The search looks among 12 crystals of space group Pnma for one with a minimum direct gap of 3.15 eV, within 0.20 eV. Each candidate is calculated in turn with PBEsol in CP2K. All structures were first relaxed with r2SCAN. The values were then calculated on these structures. The mean atomic mass is already available for each candidate. It is shown in the table.

| candidate | mean atomic mass (u) |
|---|---|
| In2O3 | 55.5 |
| CaF2 | 26.0 |
| LaInO3 | 60.3 |
| GaPbBO4 | 50.2 |
| GaSnBO4 | 37.6 |
| LaScSe3 | 84.2 |
| Al2SiO5 | 20.3 |
| LaInSe3 | 98.1 |
| SrZrO3 | 45.4 |
| CsBaI3 | 130.2 |
| Ca2SiO4 | 24.6 |
| LaYSe3 | 92.9 |

The search was guided by earlier results for crystals of space group Pnma. In these, the minimum direct gap is mostly smaller where the mean atomic mass is higher.

Al2SiO5 is calculated first. Its minimum direct gap comes out as 5.17 eV.

The result is above the target. So the next candidate has a higher mean atomic mass: In2O3, at 55.5 u. It gives 0.33 eV.

By a linear estimate, the target lies at a mean atomic mass of about 35.0 u. The nearest candidate left is GaSnBO4 (37.6 u). It gives 3.06 eV.

This is the crystal that was looked for. No further crystals were checked.